## Finding a crystal with a chosen work function among films that contain carbon

The question is which of 15 films that contain carbon has a work function of 3.482 eV, within 0.070 eV. The work function is calculated for one candidate at a time with r2SCAN in VASP. The following table shows the mean nearest-neighbour distance for each candidate. The values come from earlier calculations.

```
candidate       crystal structure    film  mean nearest-neighbour distance (Å)
Y2C(10-11)                   R-3m  15.2 Å                                 2.43
Ta2NbC3(001)                 Cmcm   8.9 Å                                 2.13
LiC6(10-10)                P6/mmm  11.2 Å                                 1.51
WSiC2(11-20)                  R3m   4.6 Å                                 1.87
ZrTiCN(110)                P4/mmm   6.7 Å                                 2.16
GePbC(11-20)                P-3m1   7.7 Å                                 2.01
Mo6C5(110)                   C2/m  13.2 Å                                 2.04
TaNb2CN2(110)                I4mm   8.8 Å                                 2.14
HfWC(11-20)                  P3m1   7.7 Å                                 2.11
HfTaNbC3(010)                Imm2   9.0 Å                                 2.17
VC(001)                 rock salt   4.1 Å                                 1.99
TiTa2C3(001)                 Immm   9.3 Å                                 2.15
TaC(110)              zinc blende  10.2 Å                                 2.04
TiVCN(110)                 P4/mmm  10.4 Å                                 2.03
TaSi2C3(11-20)               P3m1   8.5 Å                                 1.80
```

The choice of candidate follows a rule for films that contain carbon. In earlier results, a larger mean nearest-neighbour distance mostly came with a smaller work function.

For VC(001), the first candidate, the work function is 3.908 eV. This is above the target. The next candidate should have a larger mean nearest-neighbour distance. The choice is HfWC(11-20) (2.11 Å), which gives 3.465 eV. This crystal meets the target of 3.482 eV. The search ends here.